We want to find the pressure at which H4CSN2 (Pnma) has a volume per atom of 10.2 Å³, to within 0.2 Å³. The calculations use HSE06+D3 in VASP. In this set of calculations, runs are possible at 0, 1.5, 3 and 4.5 GPa and nowhere in between.

Our first calculation is at 3 GPa, and it gives 9.1 Å³. The current value is too low. From physics, pressure lowers the volume per atom, so the search moves on to 0 GPa. The result is 10.9 Å³.

The last two runs, joined by a straight line, point to roughly 1.2 GPa. We take 1.5 GPa, the nearest option, which gives 9.7 Å³. So the search ends without a match. Between 0 GPa and 1.5 GPa the result crosses 10.2 Å³, yet both results miss the tolerance. We report 1.5 GPa, which gives 9.7 Å³, as the closest. A linear estimate puts the target at about 0.9 GPa.

Putting it all together, the runs appear below in the sequence they were carried out.

```
pressure (GPa),volume per atom (Å³)
3,9.1
0,10.9
1.5,9.7
```